Here the target is a density of 5.913 g/cm³ for ZnCdTe2 (P3m1), within 0.009 g/cm³, and the quantity we vary is the biaxial strain in the (0001) plane. Calculations are done with bond-order in LAMMPS. Keep in mind that calculations are available only at -0.8, 0, +0.8 and +1.6 %, so the answer has to be one of these settings.

A first run at 0 % gives 5.854 g/cm³.

So far the result is too low. Recall that stretching a crystal usually lowers its density. Following that, we try -0.8 % next and obtain 5.914 g/cm³.

That is within the tolerance, which ends the search after two runs.

The exact target of 5.913 g/cm³ would lie at about -0.787 %, according to an interpolation between the runs.